## Locating the target formation energy in a screen of crystals that contain titanium

We look for a crystal among 16 crystals that contain titanium with a formation energy of -0.5754 eV/atom, to within 0.0500 eV/atom. Each run covers one candidate, with PBEsol in SIESTA 5.4.2. Known mean nearest-neighbour distance of the candidates, from earlier calculations:

| candidate | structure | mean nearest-neighbour distance (Å) |
|---|---|---|
| TiSi | rock salt | 2.5219 |
| Ti2GaC | R-3m | 2.2765 |
| TiNiSi2 | Pmmn | 2.3788 |
| TiNb5C5 | Cm | 2.1251 |
| TiTaAl5W | P4/mmm | 2.7555 |
| TiCuSb | P6_3/mmc | 2.6800 |
| TiNiSi4 | Amm2 | 2.4633 |
| TiTaSiGe | Pm | 2.5315 |
| ZrTiRuN3 | P3m1 | 2.1468 |
| Ti2AlN3 | P6_3mc | 1.9356 |
| Ti3Cu5Mo2 | P3m1 | 2.6088 |
| TiNi2Sn | Heusler | 2.6108 |
| Ti4WC5 | R-3m | 2.1485 |
| TiAlAg | P3m1 | 2.8218 |
| HfTiS4 | I-4 | 2.2827 |
| TiAl2CoNi2 | Amm2 | 2.4668 |

In earlier results for crystals that contain titanium, the formation energy is mostly higher where the mean nearest-neighbour distance is larger. This is used to pick candidates.

We start with ZrTiRuN3. Its formation energy comes out as -1.3936 eV/atom. Too low. We move to a larger mean nearest-neighbour distance and take Ti3Cu5Mo2 (2.6088 Å), which gives 0.1772 eV/atom. A straight line through the last two results meets the target at a mean nearest-neighbour distance of about 2.3874 Å, so we calculate TiNiSi2, the nearest remaining at 2.3788 Å, and get -0.5733 eV/atom. That matches the target of -0.5754 eV/atom, so this crystal is the one sought. The search ends after three runs.